A target band gap among crystals that contain silicon

Which of 15 crystals that contain silicon has a band gap of 5.302 eV, within 0.200 eV? Candidates are calculated one at a time with B3LYP in VASP 6.6.1. Structures were relaxed beforehand with r2SCAN. The mean atomic mass of each candidate is already known and is listed below.

| candidate | structure | mean atomic mass (u) |
|---|---|---|
| SnSiO4 | Cc | 35 |
| SiS2 | I-42d | 31 |
| TiSi2O6 | C2/c | 22 |
| Si3GeO8 | Pmmm | 24 |
| Zn2SiGeAs4 | Pc | 66 |
| GeSiC2 | P-4m2 | 31 |
| Mg2Si | antifluorite | 26 |
| SnSiO4 | P2_1 | 35 |
| Cu2HgSiTe4 | I-42m | 108 |
| ScTaSiGeO8 | I-4m2 | 38 |
| Zn2SiGeSb4 | Pc | 90 |
| SiGe3C4 | P-43m | 37 |
| Zn2SiGeP4 | Pc | 44 |
| SiTe2 | I-42d | 94 |
| HfSiC2 | Pmc2_1 | 58 |

For crystals that contain silicon, past results show a higher mean atomic mass usually together with a smaller band gap. Candidates are picked accordingly.

1. A first calculation on GeSiC2 returns 3.008 eV.
2. The result lies below the target, so the search moves to a lower mean atomic mass. TiSi2O6, at 22 u, gives 5.341 eV.

Found it. This crystal meets the tolerance after two runs.